The task is to find, among 11 crystals that contain aluminium, one whose minimum direct gap equals 2.7 eV to within 0.1 eV. Candidates are calculated one after another with PBEsol, using Quantum ESPRESSO. Before these calculations, the structures were relaxed with a different method, PBE. The candidates are listed below together with their mean atomic mass, which is known beforehand.

```
candidate    structure  mean atomic mass (u)
Al3As2P           P3m1                  43.6
ScAlBi2O6       P4/mmm                  58.6
Ca3Al2N4          C2/c                  25.6
Sc3AlN4           R-3m                  27.2
Al3BiO6             R3                  38.6
RbAlO2          Pna2_1                  36.1
AlGa5P6           P3m1                  46.8
ScAlGa2O6           R3                  30.7
Al2Ga4As3P3       P3m1                  54.2
Al3Sb2As          P3m1                  66.6
Al2GaBN4          P3m1                  23.8
```

In crystals that contain aluminium, as earlier calculations show, a higher mean atomic mass mostly coincides with a smaller minimum direct gap. The search takes this tendency as its guide.

The first calculation, for ScAlBi2O6, yields 1.0 eV. The result falls short of the target, and the search turns to a lower mean atomic mass. The choice is RbAlO2, at 36.1 u, which yields 3.6 eV. Linear estimation gives a mean atomic mass of about 43.9 u for the target. Among the candidates left, Al3As2P lies nearest at 43.6 u, and its result is 1.9 eV. A linear estimate from the last two results gives a mean atomic mass of about 40.1 u. Al3BiO6 is nearest among those left. Its mean atomic mass is 38.6 u, and it gives 2.7 eV. This crystal fulfils the requirement, and no further candidates need to be examined.